## Share of Se replaced by S and the effective hole mass of Ge2Sn2TeSe3 (Pm): locating a target value

The task is to find the share of Se replaced by S at which Ge2Sn2TeSe3 (Pm) has an effective hole mass of 0.597 mₑ. A deviation of 0.010 mₑ is allowed. Each run is a calculation with rSCAN, done in VASP. All structures were first relaxed. This was done with rev-vdW-DF2. The runs can be done at 0, 33.3, 66.7 and 100 %. No other settings are possible.

The first run is at 33.3 %. It gives 0.275 mₑ.
Too low. With one point we cannot tell which way to move. So we try 66.7 %. The result is 0.570 mₑ.
The value moved toward the target but did not reach it. So we continue to 100 %. It gives 0.602 mₑ.
This value is close enough to the target of 0.597 mₑ. The search stops here.
The exact target of 0.597 mₑ would lie at about 94.8 %, by interpolation between the runs.

We now collect the runs in one table. They appear in the order in which they were made.

```
share replaced (%),hole mass (mₑ)
33.3,0.275
66.7,0.570
100,0.602
```